This search looks among 12 crystals that contain zinc for one with a mean nearest-neighbour distance of 2.7164 Å, within 0.0300 Å. Candidates are calculated one by one with SCAN in GPAW.

The candidates and their known mean atomic masses are listed below.

| candidate | mean atomic mass (u) |
|---|---|
| Zn3TeSe2 (I-4m2) | 80.28 |
| ZnCdSe2 (P3m1) | 83.93 |
| Zn2Cd2SeS3 (P3m1) | 66.34 |
| NaZnH3 (cubic perovskite) | 18.28 |
| ZnCdSn2O6 (R3) | 51.12 |
| ZnS (rock salt) | 48.72 |
| Zn4TeSeS2 (P-42m) | 66.53 |
| Zn2TeSe (P3m1) | 84.33 |
| ZrZn2 (cubic Laves) | 73.99 |
| ZnS (wurtzite) | 48.72 |
| MgZnO2 (P4/mmm) | 30.42 |
| ZnCd3Te4 (P-43m) | 114.13 |

For crystals that contain zinc, earlier results link the mean atomic mass and the mean nearest-neighbour distance. A higher mean atomic mass mostly means a larger mean nearest-neighbour distance. The choice of candidates follows this rule.

We start with Zn2TeSe, which gives 2.4941 Å.

The result is below the target. The next choice is ZnCd3Te4, with a higher mean atomic mass of 114.13 u. It gives 2.7122 Å.

This crystal meets the target. The search took two runs.